The question here is which pressure brings the volume per atom of In4AsN3 (Pmm2) to 16.85 Å³, within 0.10 Å³. We answer it with LDA calculations in SIESTA. Runs are possible at 0, 5, 10 and 20 GPa, and at no other settings.

At 0 GPa, the first calculation comes out at 17.88 Å³. Physics gives a clear hint here, since pressure lowers the volume per atom. As the value so far is too high, the next step is 5 GPa, which yields 17.14 Å³. The result moved toward the target without reaching it. A run further on, at 10 GPa, gives 16.54 Å³. No setting hits the target. The target of 16.85 Å³ lies between the results for 5 GPa and 10 GPa, two neighbouring settings, yet neither comes within the tolerance. The closest is 5 GPa, at 17.14 Å³. A straight line between the two results would reach the target at about 7.4 GPa.